Strain along [001] under uniaxial stress as a control parameter for the volume per atom of Ga3AlAs4 (Cm)

Calculations with PET-OMat-S in UPET 0.3.1 are used to locate the strain along [001] under uniaxial stress at which Ga3AlAs4 (Cm) has a volume per atom of 23.98 Å³, within 0.03 Å³. Calculations are available only at 0, +1.5, +3 and +4.5 %.

The search starts at +3 %, where the result is 24.09 Å³. It is known that stretching a crystal usually gives it more volume. Given a result that is too high, the search continued with 0 %, which gave 23.74 Å³. A linear estimate from the last two runs places the target near +2.1 %. The closest setting that can be used is +1.5 %, and it yields 23.92 Å³. The neighbouring settings +1.5 % and +3 % give results on either side of 23.98 Å³, both outside the tolerance. No setting in the search satisfies it. The best available is +1.5 %, with 23.92 Å³, while a linear estimate puts the target at about +2.0 %.

For reference, the runs described above are listed below in the sequence in which they were made.

```json
[
  {"strain (%)": 3, "volume per atom (Å³)": 24.09},
  {"strain (%)": 0, "volume per atom (Å³)": 23.74},
  {"strain (%)": 1.5, "volume per atom (Å³)": 23.92}
]
```